The task is to find, among 14 films that contain vanadium, a crystal whose work function is 5.0 eV, allowing a deviation of 0.1 eV. We calculate the candidates one after another with PBEsol in VASP 6.6.1. Before we begin, it is helpful to see the mean nearest-neighbour distance of each candidate. The values in the table come from earlier calculations.

```
candidate,crystal structure,film,mean nearest-neighbour distance (Å)
VRh2Sn(100),I4/mmm,4.0 Å,2.5798
Ti5VC6(010),C2/m,4.5 Å,2.0775
VCoNiSi3(11-20),R3m,7.6 Å,2.2746
V2AlC(11-20),P6_3/mmc,7.2 Å,2.1218
TiVSi2(010),Cmmm,8.4 Å,2.5107
VNi2(001),Immm,15.0 Å,2.4735
TaVC(11-20),P3m1,6.0 Å,2.0108
Nb2VCN2(110),I4/mmm,4.3 Å,2.0981
VMo3(010),Cmmm,6.6 Å,2.6104
V2Co3Si4(111),–,"9 Å, V at the surface",2.2933
TiVFe2(110),P4/mmm,6.1 Å,2.3998
ZrV2N3(10-10),P-3m1,5.2 Å,1.9013
VAu4(110),I4/m,9.1 Å,2.7435
V2FeRu(110),P4/mmm,4.1 Å,2.3228
```

Earlier results for films that contain vanadium show that those with a larger mean nearest-neighbour distance mostly have a larger work function. We use this trend to guide our choice.

The first candidate is TaVC(11-20), with a calculated work function of 3.6 eV.

This is too low, so we next choose a crystal with a larger mean nearest-neighbour distance: VRh2Sn(100), whose mean nearest-neighbour distance is 2.5798 Å. It gives 4.6 eV.

Since the value is too low, the next candidate should have a larger mean nearest-neighbour distance. We take VAu4(110) (2.7435 Å) and find 5.0 eV.

Its value matches the target of 5.0 eV within the tolerance, so this crystal is the one we sought.